### Finding the pressure that sets the minimum optical phonon frequency of Co3IrSi3Ge (R3)

For Co3IrSi3Ge (R3), the pressure is changed until the minimum optical phonon frequency is 136.37 cm⁻¹, within 1.00 cm⁻¹. All runs are done with PBE in GPAW. Only the values 0, 2.5, 5 and 7.5 GPa can be sampled in the calculations.

At 0 GPa, the first run gives 123.15 cm⁻¹. Run one used the outermost setting, and the value came out too low. The remaining settings are all on one side. The search moved to 2.5 GPa. This run gave 130.15 cm⁻¹. A straight line through the last two runs reaches the target at about 4.7 GPa. The nearest available setting is 5 GPa, which gives 136.55 cm⁻¹. This meets the target of 136.37 cm⁻¹ within the tolerance. The search ends.